At which pressure does the minimum optical phonon frequency of LaYO3 (P3m1) come to 134 cm⁻¹? We accept results within 1 cm⁻¹. The calculations use PBEsol in VASP. The runs are limited to 0, 5, 10 and 20 GPa.

We start at 0 GPa. The result is 120 cm⁻¹. The search started at one end of the range, and the result was too low. That leaves only the settings on one side. I chose 5 GPa for the next run. The result was 127 cm⁻¹. We draw a straight line through the last two results. It meets the target at about 10.0 GPa. So we run at 10 GPa, the closest available setting, and get 134 cm⁻¹. That is close enough to the target of 134 cm⁻¹. The search stops here.